# Finding the strain along [010] under uniaxial stress that gives WMo (C2/m) a chosen density

For WMo (C2/m), I searched for the strain along [010] under uniaxial stress that gives a density of 14.945 g/cm³ within 0.005 g/cm³, using calculations with PBEsol in GPAW. The settings available to me were 0, +0.5, +1 and +1.5 %, and no others.

The first calculation was at 0 %, and the result was 14.978 g/cm³. Because stretching a crystal usually lowers its density, and my value was too high, I tried +1 % next and obtained 14.917 g/cm³. The straight line through the two most recent points meets the target at about +0.54 %, so I chose +0.5 % as the nearest possible setting. This gave 14.948 g/cm³. Since this lies within the tolerance, I took it as the final result and stopped.